The question here is at which shear strain between [001] and [110] the band gap of NbFeSb (half-Heusler) reaches 0.496 eV, within 0.004 eV, and we answer it with PBEsol calculations in FLEUR. Structure relaxation was done separately with r2SCAN before the calculations shown here. Only the settings 0, +2.25, +4.5 and +6.75 % are available for runs, so the search is limited to these.

Starting from +4.5 %, the result is 0.465 eV. Since the value is too low and one point alone gives no direction, we try 0 % next, which yields 0.520 eV.

A straight line through the last two runs reaches the target at about +2.0 %. The nearest available setting is +2.25 %, and it gives 0.494 eV. With that, the result sits within the tolerance of the target, and the search closes after three runs.